**Pressure needed for a chosen volume per atom in TlS (I4/mcm)**

Target: a volume per atom of 24.5 Å³ for TlS (I4/mcm), within 0.3 Å³. Setting: pressure. Method: PET-OMat-S in UPET. The available settings are limited to 0, 2, 4 and 8 GPa.

The search opens with a run at 0 GPa. The result is 27.7 Å³. 2 GPa comes next, because the value is too high and pressure lowers the volume per atom. This run gives 25.8 Å³.

The last two runs, joined by a straight line, suggest about 3.4 GPa. At 4 GPa, the nearest setting on offer, the result is 24.4 Å³. Close enough to 24.5 Å³, so no further runs are needed.